Finding the biaxial strain in the (0001) plane that gives a target volume per atom for Al2SbAs (R3m)

The aim is the biaxial strain in the (0001) plane at which Al2SbAs (R3m) has a volume per atom of 26.57 Å³ (tolerance 0.06 Å³). Runs were done with PBE+D3(BJ) in CP2K. There are no runs outside -1.5, -0.75, 0, +0.75 and +1.5 %, so intermediate settings cannot be checked.

At −0.75 % the result is 25.71 Å³. The value so far is too low. Since stretching a crystal usually gives it more volume, the next setting to try is 0 %, which gives 25.99 Å³. A straight-line estimate through the last two runs gives about +1.55 %. Running the nearest setting, +1.5 %, yields 26.59 Å³. That is close enough to 26.57 Å³ to be within the tolerance, so no further runs are needed.

Each run mentioned above is listed below, in the order it was performed.

```
strain (%)  volume per atom (Å³)
−0.75                      25.71
0                          25.99
1.5                        26.59
```